Search among films with (010) faces that contain molybdenum for a given surface energy

Target: a surface energy of 3.0 J/m² within 0.1 J/m². Candidates: 12 films with (010) faces that contain molybdenum. Calculations: PBEsol, VASP, one at a time. The mean nearest-neighbour distance of each candidate is known from earlier calculations:

```
candidate        crystal structure    film  mean nearest-neighbour distance (Å)
AgMo(010)                   P2_1/m  10.2 Å                                2.544
WMoO5(010)                    Amm2   9.3 Å                                1.862
Ta2WMoSi8(010)                Cmm2  12.0 Å                                2.544
Ta2W2Mo(010)                  Fmm2   4.6 Å                                2.622
ZrIr2MoSi2(010)             Pmc2_1  14.5 Å                                2.465
HfMoSi(010)                   Pnma   6.9 Å                                2.554
Ti2TaMo3(010)                 Cmmm   4.6 Å                                2.566
WMoSi4(010)                   Cmmm  11.7 Å                                2.548
TiMoP2(010)                   Imm2   4.9 Å                                2.380
NbW2Mo(010)                   Cmm2   9.0 Å                                2.692
Ti3MoN2(010)                  Imm2   4.1 Å                                2.002
TaNbW2Mo2(010)                Amm2   9.0 Å                                2.705
```

Among films with (010) faces that contain molybdenum, a larger mean nearest-neighbour distance has mostly gone with a higher surface energy in earlier results. The choice of candidate follows this trend. First, TiMoP2(010). Result: 2.8 J/m². Too low. Next candidate, larger in mean nearest-neighbour distance: ZrIr2MoSi2(010) (2.465 Å), with 2.8 J/m². Too low, so a crystal with a larger mean nearest-neighbour distance is next: WMoSi4(010), with mean nearest-neighbour distance 2.548 Å. It gives 2.7 J/m². Against the rule of thumb, WMoSi4(010) moved the result away from the target. Mean nearest-neighbour distance alone does not decide, and the search goes on. Since the last result is too low, the next candidate has a larger mean nearest-neighbour distance: NbW2Mo(010), at 2.692 Å, giving 3.2 J/m². Estimate (straight line, last two results): mean nearest-neighbour distance of 2.634 Å. Remaining candidate closest to it: Ta2W2Mo(010), 2.622 Å. Result: 3.1 J/m². The target is 3.0 J/m², and this crystal meets it. Total: five runs.